Determination of the biaxial strain in the (001) plane that gives NiSb2 (Pnnm) the required density

Calculations with PBE in SIESTA 5.4.2 are carried out at several settings of biaxial strain in the (001) plane in order to determine where the density of NiSb2 (Pnnm) reaches 7.847 g/cm³, within 0.020 g/cm³. The set of admissible settings is restricted to -2.4, -1.2, 0, +1.2 and +2.4 %.

A first calculation is carried out at -1.2 %. It gives 7.736 g/cm³.

At this stage the result is too low. It is known that stretching a crystal usually lowers its density. The search therefore moves to -2.4 %, where the calculated value is 7.840 g/cm³. The deviation from 7.847 g/cm³ is within the tolerance. The search is therefore complete after two runs.